**Screening of crystals of space group Fmmm by formation energy**

Which of 12 crystals of space group Fmmm has a formation energy of -0.9244 eV/atom, within 0.0900 eV/atom? Candidates were calculated one at a time with r2SCAN in VASP. Each candidate's mean nearest-neighbour distance, known from previous calculations, is shown in the table below.

| candidate | mean nearest-neighbour distance (Å) |
|---|---|
| Ti3TaMn4 | 2.579 |
| Cs2Pb2Br3Cl3 | 3.119 |
| SiGeO4 | 1.642 |
| Cs2Pd2PtS4 | 2.656 |
| SnSiO4 | 1.707 |
| MgSnPb | 3.092 |
| TaMo2 | 2.720 |
| WMo2 | 2.736 |
| Rb2Pt3Se4 | 2.748 |
| In2TeS | 2.829 |
| Ta2F | 2.076 |
| GaTlTeS | 2.841 |

The candidates were ordered using earlier results for crystals of space group Fmmm: in those, a larger mean nearest-neighbour distance mostly meant a higher formation energy.

1. The calculation for Rb2Pt3Se4, taken first, gave -0.8009 eV/atom.
2. Since the value exceeded the target, Cs2Pd2PtS4, with its smaller mean nearest-neighbour distance of 2.656 Å, was taken next, giving -0.9118 eV/atom.

This one fell within the tolerance and was taken as the result of the search for -0.9244 eV/atom.